Which of the crystals of space group R3m has the wanted mean nearest-neighbour distance

We search 11 crystals of space group R3m for one with a mean nearest-neighbour distance of 2.165 Å. A deviation of up to 0.020 Å is accepted. Each candidate is calculated in turn with MACE-MPA-0 in MACE 0.3.16.

For every candidate, the mean atomic mass is known beforehand. The following table gives it.

```json
[
  {"candidate": "CuSeCN", "mean atomic mass (u)": 42},
  {"candidate": "NiCuTeSe", "mean atomic mass (u)": 82},
  {"candidate": "Si3Ge5C2", "mean atomic mass (u)": 47},
  {"candidate": "AlIn4As2P3", "mean atomic mass (u)": 73},
  {"candidate": "YSc2Al2P5", "mean atomic mass (u)": 39},
  {"candidate": "In5As2P3", "mean atomic mass (u)": 82},
  {"candidate": "Ga5SbAs2P2", "mean atomic mass (u)": 68},
  {"candidate": "EuTlSeS", "mean atomic mass (u)": 117},
  {"candidate": "ZnSnAsP", "mean atomic mass (u)": 72},
  {"candidate": "Zn2TeS", "mean atomic mass (u)": 73},
  {"candidate": "Mn2Hg2SeS3", "mean atomic mass (u)": 86}
]
```

We use a rule from earlier results for crystals of space group R3m. In these crystals, the mean nearest-neighbour distance mostly rises with the mean atomic mass. So a higher mean atomic mass points to a larger mean nearest-neighbour distance.

First, CuSeCN is calculated. Its mean nearest-neighbour distance is 1.522 Å. Since the result is too low, the next candidate has a higher mean atomic mass. It is NiCuTeSe, whose mean atomic mass is 82 u. The calculation gives 2.553 Å. A linear estimate suggests a mean atomic mass of about 67 u. No remaining candidate is closer to this than Ga5SbAs2P2, at 68 u. The calculation gives 2.441 Å. The value is too high. We therefore choose a crystal with a lower mean atomic mass. That crystal is Si3Ge5C2, with 47 u. It gives 2.163 Å. This is within the tolerance of the target. This crystal is the one we were looking for.